Here's the question: at which thickness of a film with (10-10) faces does the mean nearest-neighbour distance of MgO (P6_3/mmc) reach 2.000 Å, to within 0.001 Å? We answer it with PBEsol calculations in the unnamed plane-wave code. Our options for the calculation are 9.1, 12.1, 15.1 and 18.1 Å. Any answer has to be one of these.

First we try 9.1 Å, which gives 1.988 Å. Because the first run used an extreme setting and undershot, every remaining candidate lies on the same side. Next up is 15.1 Å, and it comes out at 2.000 Å. So we are within the tolerance of the target and can stop here.